For Hf2NbVN4 (C2/m), we look for the strain along [010] under uniaxial stress at which the transverse strain equals 0.247 % within a tolerance of 0.050 %. The answer is found by running PBEsol calculations in the unnamed code at several settings. The settings available for runs are -1.6, -0.8, +0.8 and +1.6 %, and each run uses exactly one of them.

A first calculation at +0.8 % returns -0.224 %. The result up to here was too low. Given that a crystal that is stretched in one direction usually shrinks across it, the appropriate next setting was -1.6 %, and it gave 0.461 %. From a straight line through the previous two points, the target should lie at about -0.85 %. The run at -0.8 %, the closest setting available, returns 0.230 %. This meets the target of 0.247 % within the tolerance, and the search stopped after three runs in total.